This search varies the pressure for Ba2HfTiO6 (P4mm). The target is a lattice parameter c of 4.0173 Å, give or take 0.0100 Å. The calculations use MACE-MPA-0 in MACE 0.3.16. The settings available for runs are 0, 5, 10 and 20 GPa, and no others.

At 10 GPa, the first run yields 4.0984 Å. The current value is too high. The next setting follows from physics, because pressure usually shortens the lattice parameters. We choose 20 GPa. It yields 4.0201 Å. This is close enough to the target of 4.0173 Å. The search is complete.